**Formation energy across crystals of four elements: finding a suitable candidate**

Among 9 crystals of four elements, we want the one whose formation energy lies within 0.080 eV/atom of -0.378 eV/atom. We calculate the formation energy for one candidate at a time with PBEsol, using GPAW. The candidates and their known mean atomic mass are listed below.

| candidate | structure | mean atomic mass (u) |
|---|---|---|
| TiCdH3F3 | Pmmm | 28 |
| Ba2TiNbO6 | Fm-3m | 51 |
| GaIn2BSb4 | Pm | 100 |
| NbAlPb2O6 | Fm-3m | 63 |
| Ti4Ta4CN7 | Amm2 | 64 |
| K4NbBiCl12 | R-3m | 49 |
| Ba2NiWS6 | Fm-3m | 71 |
| ScTaPb2S6 | Fm-3m | 83 |
| BaNi2As2O8 | R-3 | 41 |

Among crystals of four elements, a higher mean atomic mass has mostly gone with a higher formation energy in earlier results, and this guides which candidate to try next.

The first candidate is BaNi2As2O8, and its formation energy comes out at -1.438 eV/atom.

Too low. We move to a crystal with a higher mean atomic mass, namely Ba2NiWS6 (71 u), which gives -1.034 eV/atom.

To bring the value up toward the target, we try a higher mean atomic mass. ScTaPb2S6, at 83 u, gives -0.818 eV/atom.

A straight line through the last two results suggests a mean atomic mass near 107 u. GaIn2BSb4, at 100 u, is the nearest remaining candidate and yields 0.122 eV/atom.

The search ends without a result. Its guiding rule points to a mean atomic mass in the range 83 u to 100 u, but the list of untried candidates contains nothing in that range. For reference, the closest value obtained was -0.818 eV/atom, for ScTaPb2S6.